## A crystal with a chosen density of states near the Fermi level among films that contain hafnium

Which of 11 films that contain hafnium has a density of states near the Fermi level of 0.29 states/eV per atom, within 0.03 states/eV per atom? Runs with PBEsol in VASP test one candidate at a time.

Known values of mean nearest-neighbour distance from earlier calculations are given in the table for each candidate.

| candidate | crystal structure | film | mean nearest-neighbour distance (Å) |
|---|---|---|---|
| ZrHf(10-10) | R-3m | 3.6 Å | 2.91 |
| HfWO4(100) | Cmmm | 6.8 Å | 1.94 |
| Zr3Hf2N5(010) | Immm | 9.1 Å | 2.19 |
| Hf2Au(001) | I4/mmm | 17.3 Å | 2.92 |
| HfNi2Sb(10-10) | P6_3/mmc | 10.8 Å | 2.48 |
| CaHfZnIr(110) | F-43m | 7.0 Å | 2.73 |
| HfSi2(001) | – | 9 Å, Hf at the surface | 2.52 |
| Hf3AlN(110) | Cmcm | 6.3 Å | 2.26 |
| Hf4N3(100) | I4/mmm | 6.7 Å | 2.18 |
| Zr2HfN3(10-10) | P-3m1 | 8.3 Å | 2.14 |
| HfTaN2(11-20) | P-6m2 | 6.0 Å | 2.08 |

Earlier results for films that contain hafnium show a trend. Those with a larger mean nearest-neighbour distance mostly have a higher density of states near the Fermi level. This guides the choice of candidates.

Run 1 is for HfNi2Sb(10-10). It gives 0.71 states/eV per atom.

Too high. So the next candidate has a smaller mean nearest-neighbour distance. This is Zr2HfN3(10-10), at 2.14 Å. Result: 0.50 states/eV per atom.

This is too high. The next choice is HfWO4(100), whose mean nearest-neighbour distance is smaller, at 1.94 Å. It gives 0.31 states/eV per atom.

The result is within the tolerance. This crystal is the answer. The search took three runs.